# Which biaxial strain in the (111) plane brings InPt3 (Cu3Au type) to the desired volume per atom

Using PBEsol in VASP, I searched for the biaxial strain in the (111) plane at which the volume per atom of InPt3 (Cu3Au type) equals 16.06 Å³, within a tolerance of 0.03 Å³. Please keep in mind that the runs are restricted to -1.6, -0.8, 0, +0.8 and +1.6 %.

The first run, at 0 %, gave 15.91 Å³. With the result too low, I relied on the fact that stretching a crystal usually gives it more volume. That points towards +0.8 %, which gave 16.05 Å³. As this is within the tolerance, no further runs were needed. The search took two runs in total.